### The biaxial strain in the (100) plane at which BaSr2Ti3O9 (P4/mmm) reaches a chosen volume per atom

Using PBEsol as run in VASP, calculations are performed for BaSr2Ti3O9 (P4/mmm) at several values of the biaxial strain in the (100) plane until its volume per atom lies within 0.030 Å³ of 12.420 Å³. Only the settings 0, +1, +2 and +3 % are available for the runs.

At +3 %, the first run gives a value of 12.577 Å³. So far the value is too high. Since stretching a crystal usually gives it more volume, the next setting should lie on the side that corrects this, and +2 % was chosen. It gave 12.401 Å³. This is within the tolerance, and the search ends here after two runs. If the results are interpolated, the setting for exactly 12.420 Å³ comes out at roughly +2.11 %.